The task is to find the share of Mg replaced by Ni at which MgTe (NiAs type) has a lattice parameter a of 4.15 Å, to within 0.01 Å. The lattice parameter a is calculated with MACE-MPA-0 in MACE 0.3.16. The available settings are 0, 33.3, 66.7, 83.3 and 100 %, and no other values can be run.

We start at 0 %. The result is 4.23 Å.

Next comes 66.7 %, which gives 4.13 Å. It is chosen because the first run, made at the extreme setting, gave a value that was too high, so only settings on the opposite side are left to try.

The target lies between the results at 0 % and 66.7 %, so the next run is at 33.3 %, between the two. It gives 4.16 Å.

Since this value lies within the tolerance, no further run is needed.